I look for the share of N replaced by As at which the lattice parameter a of GaInN2 (P-4m2) comes to 3.343 Å, within 0.040 Å, using PBEsol in VASP 6.6.1. I could only run the calculations at 0, 25, 75 and 100 %.

I start at 25 %, which gives 3.560 Å. This is above the target, and one run does not show which way to move. A second run at 100 % gives 4.145 Å. I turn to the other side with 0 %, as the last step went the wrong way. This gives 3.336 Å. It meets the target of 3.343 Å within the tolerance, so I made no further runs.

Here is the complete set of runs, in the sequence in which I performed them.

| share replaced (%) | a (Å) |
|---|---|
| 25 | 3.560 |
| 100 | 4.145 |
| 0 | 3.336 |